Finding a given Young's modulus within crystals that contain molybdenum

Among 12 crystals that contain molybdenum, one with a Young's modulus of 417.93 GPa, within 10.00 GPa, is sought. Each candidate gets a separate PET-MAD-S 1.6 calculation in UPET. The formation energy of every candidate is known from earlier calculations:

```
candidate           formation energy (eV/atom)
WMoSiC (Pmm2)                           0.0104
TaMo2N3 (P6_3/mmc)                     -0.7075
ZrHfW2Mo2 (Imm2)                       -0.1357
HfWMoC2 (R3m)                          -0.2889
Zr2MoCN2 (P3m1)                        -1.2433
Nb3Mo3C2N4 (P-3m1)                     -0.5024
NbRuMoC (P-6m2)                        -0.2012
Nb7Mo (I4/mmm)                         -0.0213
WMoSiGe3 (Amm2)                        -0.0615
ScHfW2Mo2 (Imm2)                       -0.0919
Nb3Mo (Fm-3m)                          -0.0331
TaMoN2 (C2/m)                          -0.8231
```

For crystals that contain molybdenum, earlier results show formation energy and Young's modulus mostly moving in opposite directions. A higher formation energy therefore points to a lower Young's modulus. First calculated is ZrHfW2Mo2: 212.35 GPa. A lower formation energy should raise the result, so TaMoN2 (-0.8231 eV/atom) follows and gives 421.85 GPa. This crystal fits the target, and no further candidates are needed.